This section searches 13 crystals of space group P-62m for one with a c-axis phonon-limited resistivity at 300 K of 67.37 μΩ cm, to within 3.00 μΩ cm. Candidates are calculated one at a time with r2SCAN in the unnamed plane-wave code. The following table collects the Drude plasma energy of every candidate, taken from earlier calculations.

\begin{tabular}{lr}
\hline
candidate & Drude plasma energy (eV) \\
\hline
AlAg5 & 7.6 \\
AlRu5 & 4.4 \\
Rh5Mo & 5.3 \\
Ta2VN3 & 2.9 \\
PtRu2 & 5.7 \\
Ta2NbN3 & 3.2 \\
Pt5Mo & 3.9 \\
ScHf5 & 3.4 \\
TaN & 3.3 \\
CoRu2 & 4.6 \\
NiRu2 & 4.8 \\
ScTi5 & 3.0 \\
AlCu5 & 8.0 \\
\hline
\end{tabular}

The choice was guided by a trend seen in earlier results for crystals of space group P-62m, namely that a higher Drude plasma energy mostly comes with a lower c-axis phonon-limited resistivity at 300 K.

The search begins with Pt5Mo, for which the calculation gives 93.22 μΩ cm. Since the result lies above the target, the next candidate should have a higher Drude plasma energy. This is PtRu2, with 5.7 eV, and its calculation gives 22.49 μΩ cm. The last two results define a straight line that reaches the target at a Drude plasma energy of about 4.6 eV. Of the candidates not yet calculated, CoRu2 (4.6 eV) is closest, and its result is 20.24 μΩ cm. The calculation for CoRu2 departs from the expected trend and moves away from the target. This indicates that other factors besides the Drude plasma energy play a part. The search continues with the remaining candidates. Since the result lies below the target, the next candidate should have a lower Drude plasma energy. This is AlRu5, with 4.4 eV, and its calculation gives 67.80 μΩ cm. This crystal therefore meets the target of 67.37 μΩ cm, and no further candidates need to be examined.